The task: among 12 crystals that contain cadmium, find one whose bulk modulus is 55 GPa, within 3 GPa. We run MACE-MPA-0 in MACE for one crystal at a time. First, the formation energy of every candidate. Earlier calculations give these values:

```
candidate            formation energy (eV/atom)
EuLu3Cd2Hg2 (P-4m2)                     −0.3818
CdTe (zinc blende)                      −0.4919
Zn4Cd2TeSe2S3 (Cm)                      −0.6336
Sc4ZnCdO8 (R3m)                         −2.9262
La2CdSi (Amm2)                          −0.4675
Cd4HgTe5 (Imm2)                         −0.4314
CdCu2SnO4 (P-31m)                       −1.1441
Eu3LuCd2Hg2 (P-4m2)                     −0.4179
ZnCd4O5 (I4/m)                          −1.1853
CdCu2GeTe4 (Ama2)                       −0.1585
Zn3Cd2Se2S3 (R3m)                       −0.6987
Mg2ZnCdO4 (Amm2)                        −2.0172
```

Among crystals that contain cadmium, a higher formation energy mostly goes with a lower bulk modulus, according to earlier results. That helps us pick the next candidate. We begin with Zn4Cd2TeSe2S3 and get 50 GPa. That is too low. So next we pick a crystal with a lower formation energy: Zn3Cd2Se2S3, at −0.6987 eV/atom. It gives 55 GPa. So the search ends here, after two runs. This is the crystal we wanted.